This search covers 10 crystals that contain silicon. The aim is a minimum direct gap of 3.5 eV, within 0.1 eV, calculated with r2SCAN+D3(BJ) in VASP 6.6.1, one crystal after another. For each candidate, the mean nearest-neighbour distance is already known from earlier calculations. The table collects these values.

```
candidate         mean nearest-neighbour distance (Å)
AlSiPS (P3m1)                                    2.28
Si2GeC3 (P3m1)                                   1.89
Si2PbC3 (P3m1)                                   1.92
Si2SnC3 (P3m1)                                   1.91
SiO2 (CdI2 type)                                 1.79
SiBr3 (C2/m)                                     2.20
MgSiN2 (I-42d)                                   1.83
Si3SnC4 (Pmm2)                                   1.91
SiC2N4 (Pn-3m)                                   1.27
SiP2 (Pbam)                                      2.24
```

Among crystals that contain silicon, a larger mean nearest-neighbour distance mostly goes with a smaller minimum direct gap, according to earlier results. The search uses this to pick candidates.

We begin the search at MgSiN2, which yields 4.3 eV.

We need a lower value and turn to Si2SnC3, with a larger mean nearest-neighbour distance of 1.91 Å. It returns 2.8 eV.

We fit a straight line to the last two results and find a mean nearest-neighbour distance of about 1.87 Å. Among the rest, Si2GeC3 (1.89 Å) is nearest. It gives 3.5 eV.

Si2GeC3 yields 3.5 eV, close enough to 3.5 eV. Done after three runs.